### The maximum zone-centre phonon frequency without LO shift of crystals of space group Fm-3m compared with a target value

The task is to find, among 12 crystals of space group Fm-3m, one with a maximum zone-centre phonon frequency without LO shift of 196.56 cm⁻¹, to within 20.00 cm⁻¹. Each candidate is calculated separately with r2SCAN in the unnamed code. The table below lists the mean nearest-neighbour distance of each candidate, taken from earlier calculations.

```json
[
  {"candidate": "Ba2YNbO6", "mean nearest-neighbour distance (Å)": 2.219},
  {"candidate": "Sr2TaAlO6", "mean nearest-neighbour distance (Å)": 2.088},
  {"candidate": "Cs2AlCuI6", "mean nearest-neighbour distance (Å)": 3.069},
  {"candidate": "BaZr2PbO6", "mean nearest-neighbour distance (Å)": 2.265},
  {"candidate": "Sr2TiGeO6", "mean nearest-neighbour distance (Å)": 2.068},
  {"candidate": "CaTiF6", "mean nearest-neighbour distance (Å)": 1.918},
  {"candidate": "Cs2TeCl6", "mean nearest-neighbour distance (Å)": 2.820},
  {"candidate": "Cs2SiF6", "mean nearest-neighbour distance (Å)": 2.030},
  {"candidate": "Cs2LiYCl6", "mean nearest-neighbour distance (Å)": 2.834},
  {"candidate": "ScPb2SbO6", "mean nearest-neighbour distance (Å)": 2.163},
  {"candidate": "K2NaAlF6", "mean nearest-neighbour distance (Å)": 2.065},
  {"candidate": "LiAg7", "mean nearest-neighbour distance (Å)": 2.887}
]
```

Earlier data on crystals of space group Fm-3m show a tendency that helps here. Those with a larger mean nearest-neighbour distance mostly have a lower maximum zone-centre phonon frequency without LO shift, and the next candidate is chosen accordingly.

The search starts with K2NaAlF6, which gives 590.77 cm⁻¹.

That is too high, so the next candidate has a larger mean nearest-neighbour distance: Cs2LiYCl6, with 2.834 Å. It gives 281.16 cm⁻¹.

Joining the last two results by a straight line, the target falls at a mean nearest-neighbour distance of roughly 3.044 Å. Among those left, Cs2AlCuI6 with 3.069 Å is nearest, and its result is 200.27 cm⁻¹.

The search ends with this crystal, after three runs.